# Finding the share of Zn replaced by Mg that gives ZnSiN2 (Pna2_1) the wanted mean nearest-neighbour distance

I wanted to find the share of Zn replaced by Mg at which ZnSiN2 (Pna2_1) had a mean nearest-neighbour distance of 1.8150 Å, to within 0.0006 Å, and ran PET-MAD-S 1.6 calculations in UPET to find it. The calculations could only be run at 0, 25, 50, 75 and 100 %.

At 100 %, the first result was 1.8229 Å. The result from the first run, made at an end setting, was too high. Because no setting existed past that end, the search could only continue in one direction, and 75 % gave 1.8205 Å. A straight line through the last two runs reached the target at about 18 %. The nearest available setting was 25 %, which gave 1.8151 Å. The result was within the tolerance, which ended the search after three runs.